Finding the biaxial strain in the (0001) plane that gives SnBi4Te7 (P-3m1) its wanted band gap

The aim is to find the biaxial strain in the (0001) plane at which SnBi4Te7 (P-3m1) attains a band gap of 0.343 eV, to within 0.008 eV. Calculations with rev-vdW-DF2 in VASP provide the answer. Only the settings -1.5, -0.75, 0, +0.75 and +1.5 % enter the calculations, so the answer must come from among them.

At 0 %, the first calculation yields 0.306 eV.

We need a second point to find the direction, as the result is too low. At −0.75 %, the calculation yields 0.344 eV.

This meets the target of 0.343 eV within the tolerance, so no further runs are needed.

An interpolation between the runs locates exactly 0.343 eV near −0.730 %.